Finding the thickness of a film with (11-20) faces that gives MgZnO2 (R3m) a target electron affinity

Which thickness of a film with (11-20) faces brings the electron affinity of MgZnO2 (R3m) to 4.08 eV, within 0.01 eV? The answer is sought with LDA in CP2K. Before these calculations, the crystal structures had been relaxed with PBE. Calculations are available only at the following settings: 4.9, 6.5, 8.2 and 9.8 Å.

A first calculation at 4.9 Å yields 3.87 eV. The opening run took the outermost setting and fell short of the target. This leaves a single direction open. Moving to 6.5 Å gives 4.01 eV.

The last step did not go far enough. At 9.8 Å the result is 4.14 eV. Since the target falls between the runs at 6.5 Å and 9.8 Å, we try 8.2 Å, between them, and obtain 4.08 eV. The result is close enough to the target of 4.08 eV, and the search stops here.